A crystal with a transverse speed of sound of 2.91 km/s within 0.09 km/s is sought among 11 crystals that contain oxygen. The calculations, performed one candidate at a time, employ PBEsol in CP2K.

Earlier calculations provide the volume per atom for every candidate, as summarised in the following table.

| candidate | structure | volume per atom (Å³) |
|---|---|---|
| KPO3 | R3m | 17.17 |
| LaLuO3 | P3m1 | 14.41 |
| TaPbNO2 | P4/mmm | 13.25 |
| MgZnO2 | P4/mmm | 9.80 |
| ScInO3 | P3m1 | 11.82 |
| ZnSnO3 | R32 | 11.75 |
| Ba2NbGaO6 | P4/mmm | 13.43 |
| ZnO | rock salt | 9.84 |
| TiSiO4 | Cmmm | 9.18 |
| Sr2HfGeO6 | Fm-3m | 12.40 |
| HfSiO4 | Cmmm | 10.08 |

Earlier results for crystals that contain oxygen show that those with a larger volume per atom mostly have a lower transverse speed of sound. This tendency guides the choice of candidates.

The initial candidate, KPO3, returns a transverse speed of sound of 1.79 km/s.

With the result too low, LaLuO3 is selected for its smaller volume per atom (14.41 Å³). Its calculated value is 1.89 km/s.

This result is too low, so a crystal with a smaller volume per atom is chosen next: ScInO3, with a volume per atom of 11.82 Å³. It gives 2.59 km/s.

The linear estimate based on the preceding two results gives a volume per atom of roughly 10.64 Å³. We therefore calculate HfSiO4 (10.08 Å³), the closest remaining candidate, and obtain 4.26 km/s.

Drawing a straight line through the last two points, the target corresponds to a volume per atom near 11.49 Å³. Of those left, ZnSnO3 is closest at 11.75 Å³, and its result is 2.87 km/s.

This crystal is therefore the one sought, and the search ends after five runs.